The aim is to find, among 13 films with (010) faces, one with an ionisation energy of 5.5 eV to within 0.1 eV. Each candidate is calculated in turn with HSE06 in VASP.

Earlier calculations give the band gap of each candidate:

| candidate | crystal structure | film | band gap (eV) |
|---|---|---|---|
| ThZrTiO6(010) | Cm | 7.8 Å | 5.052 |
| SrN6(010) | Fddd | 14.4 Å | 4.752 |
| CdSiN2(010) | Pna2_1 | 16.7 Å | 2.721 |
| MgVO3(010) | Cmcm | 20.3 Å | 3.600 |
| Al3Ga3Sb2As3P(010) | Cm | 18.4 Å | 1.338 |
| Al4Sb2AsP(010) | Cm | 10.4 Å | 1.268 |
| CaAl2O4(010) | P2_1/m | 9.4 Å | 5.340 |
| Al4GaAsP4(010) | Cm | 3.9 Å | 2.882 |
| MgHgS2(010) | Cm | 10.3 Å | 2.663 |
| Ag2SiTe3(010) | Cmc2_1 | 11.4 Å | 1.511 |
| Sr2MgSb2(010) | Cmc2_1 | 8.8 Å | 1.343 |
| SrAgBiSe3(010) | P2_1/m | 10.4 Å | 2.176 |
| Sr2ZnBiP(010) | P2_1/m | 6.7 Å | 1.176 |

Earlier results for films with (010) faces show that those with a larger band gap mostly have a higher ionisation energy. This guides the choice of candidates. First, ThZrTiO6(010): the result is 7.1 eV. Too high. The next choice is MgHgS2(010), whose band gap of 2.663 eV is smaller, and its result is 6.6 eV. To bring the value down, the next candidate has a smaller band gap. This is Al4Sb2AsP(010) at 1.268 eV, giving 5.6 eV. With this, the crystal that was looked for is found.